Among 10 point defects in crystals that contain selenium we look for a crystal whose change in volume per atom is 2.22 % to within 0.20 %. Each candidate is calculated separately with PET-MAD-S 1.6+D3(BJ), using UPET.

Earlier calculations give the following values of distance to the site's neighbours for the candidates.

| candidate | crystal structure | defect | mean distance to neighbours (Å) |
|---|---|---|---|
| HfSeS | P2_1/m | Te-doped, cell of 24 atoms | 2.8613 |
| Sb2Se3 | Pnma | P-doped, cell of 40 atoms | 2.5898 |
| SnSe2 | CdI2 type | 16.7% Hf | 2.6919 |
| AgBiP2Se6 | R-3 | Te-doped, cell of 40 atoms | 2.4383 |
| GeSeS | P3m1 | I-doped, cell of 27 atoms | 2.9120 |
| GaInTeSe | R3m | 14.3% Hg, −2.4% biaxial strain in the (0001) plane | 2.6878 |
| BiSb3Se6 | R3m | 16.7% Br | 2.9605 |
| Mg3Zn3SeS5 | P3m1 | Li-doped, cell of 36 atoms | 2.4264 |
| Mo4SeS7 | Cm | 25% Cr | 2.3187 |
| Ga3AgAs2Se2 | P-4m2 | Pb-doped, cell of 32 atoms | 2.7574 |

Earlier results for point defects in crystals that contain selenium show that those with a larger distance to the site's neighbours mostly have a larger change in volume per atom. This guides the choice of candidates. The calculation for Mo4SeS7 with 25% Cr, the first candidate, gives a change in volume per atom of −1.34 %. This is too low, so a crystal with a larger distance to the site's neighbours is taken next: SnSe2 with 16.7% Hf, with 2.6919 Å. It gives −0.19 %. The result is below the target. The next candidate should have a larger distance to the site's neighbours, and BiSb3Se6 with 16.7% Br (distance to the site's neighbours 2.9605 Å) gives 3.33 %. From a linear estimate, the target corresponds to a distance to the site's neighbours of roughly 2.8758 Å. We therefore calculate Te-doped HfSeS, whose distance to the site's neighbours of 2.8613 Å is nearest to this, and obtain 2.22 %. Since this value is within the tolerance of the target, the crystal is the one sought, found after four runs.